For ZrHfSn2S8 (C2/m), the biaxial strain in the (001) plane is sought at which its strain normal to the plane comes to 1.036 %, within 0.100 %, by means of r2SCAN calculations performed with VASP 6.6.1. Calculations are available only at -2.4, -1.2, +1.2 and +2.4 %, so the answer can be given only in terms of these settings.

Starting at +2.4 %, the first run returns −1.046 %. It is established that a crystal that is stretched in a plane usually gets thinner across it. As the value found up to this point is too low, the search continued at −1.2 %, where the calculation gave 0.518 %. The last two runs, joined by a straight line, suggest that the target lies at about −2.4 %. The next run therefore uses −2.4 %, the nearest setting available, and gives 1.043 %. With this value inside the tolerance, the search is complete, having taken three runs in total.